The pressure at which the volume per atom of LaYAl2O6 (I-42m) reaches 10.372 Å³, within 0.010 Å³, was determined by calculations with PBEsol in Quantum ESPRESSO. Runs can only be carried out at the following settings: 0, 1.5, 3 and 4.5 GPa.

At 0 GPa, the first run gave 10.447 Å³. Because the result so far was too high and pressure lowers the volume per atom, 3 GPa was chosen next. It gave 10.300 Å³. A straight line through the last two runs reaches the target at about 1.5 GPa. The nearest available setting, 1.5 GPa, was run next and gave 10.372 Å³. This agrees with the target of 10.372 Å³ within the tolerance. In total, three runs were made.

The runs referred to above are summarised in the following table, in the order in which they were performed.

```
pressure (GPa)  volume per atom (Å³)
0                             10.447
3                             10.300
1.5                           10.372
```